**Tuning the mean nearest-neighbour distance of Zn5TeS4 (I-4m2) by share of Zn replaced by Cd**

Which share of Zn replaced by Cd gives Zn5TeS4 (I-4m2) a mean nearest-neighbour distance of 2.432 Å, within 0.008 Å? Runs with Stillinger-Weber in LAMMPS settle it. Only 0, 40, 60, 80 and 100 % are available as settings for the runs.

A first calculation at 0 % yields 2.393 Å. With the starting setting at one end of the range giving too low a value, all remaining candidates lie on one side. Running 40 % gives 2.430 Å. That meets the target 2.432 Å within the tolerance. Search complete after two runs.